Which of the 14 crystals of three elements has a band gap of 4.26 eV, to within 0.10 eV? The band gap is calculated for one candidate at a time with PBE in ABINIT. Structural relaxation was carried out separately, using LDA, before the properties were calculated. For all candidates, the mean atomic mass is available in advance:

| candidate | structure | mean atomic mass (u) |
|---|---|---|
| TaWN2 | P3m1 | 98 |
| Sc3Fe2Si3 | Cmcm | 41 |
| Hf5SiN8 | I-4 | 74 |
| Si5GeN8 | Pm | 23 |
| Si7GeC8 | P3m1 | 23 |
| HfSi7C8 | P3m1 | 29 |
| Cs2TeCl6 | Fm-3m | 67 |
| TaWMo | Fmm2 | 154 |
| TaNbSi4 | Pmma | 64 |
| Al5InN6 | R3 | 28 |
| GaAlAs2 | R3m | 62 |
| HfWSi4 | F222 | 79 |
| TiWSi4 | F222 | 57 |
| GaAgTe2 | I-42d | 108 |

In earlier results for crystals of three elements, crystals whose mean atomic mass is higher mostly have a band gap that is smaller. This trend steers the search.

First, Sc3Fe2Si3 is calculated, giving 0.00 eV. Since the value is too low, Si5GeN8 is tried next because of its lower mean atomic mass of 23 u. Its result is 4.25 eV. The value is close enough to 4.26 eV, so this is the crystal required.